Among 11 elemental crystals, the aim is an elastic constant C12 of 121 GPa (tolerance 8 GPa). Candidates are calculated one by one using rVV10 in VASP.

Below, each candidate is given with its mean nearest-neighbour distance from prior calculations.

```
candidate  structure  mean nearest-neighbour distance (Å)
C            diamond                                 1.55
Sn           diamond                                 2.90
K                bcc                                 4.45
Tc               fcc                                 2.76
Li               fcc                                 3.03
Cu               fcc                                 2.58
Ag               fcc                                 2.95
Pt               fcc                                 2.84
Pd               fcc                                 2.81
Al               fcc                                 2.85
Ni               fcc                                 2.50
```

Prior data on elemental crystals link a larger mean nearest-neighbour distance with a lower elastic constant C12 in most cases. This relation directs the search.

1. First, Li is calculated, yielding 13 GPa.
2. This is too low, so a crystal with a smaller mean nearest-neighbour distance follows: Ni, with 2.50 Å. It gives 153 GPa.
3. A straight line through the last two results puts the target at a mean nearest-neighbour distance of about 2.62 Å. Of the remaining candidates, Cu comes nearest (2.58 Å) and gives 120 GPa.

With the target of 121 GPa met, this crystal is the one sought, found after three runs.